Biaxial strain in the (0001) plane required for a given density of AlN (wurtzite)

This memo describes a search for the biaxial strain in the (0001) plane at which AlN (wurtzite) has a density of 3.400 g/cm³, with a tolerance of 0.009 g/cm³. The calculations use PET-MAD-S 1.6+D3(BJ) in UPET. Calculations are available only at the following settings: -2, -1, 0, +1 and +2 %.

An initial run is made at -1 % and gives 3.352 g/cm³.

The value so far is too low. Since stretching a crystal usually lowers its density, the next run uses -2 %, which gives 3.403 g/cm³. The result is close enough to the target, and the search stops after two runs.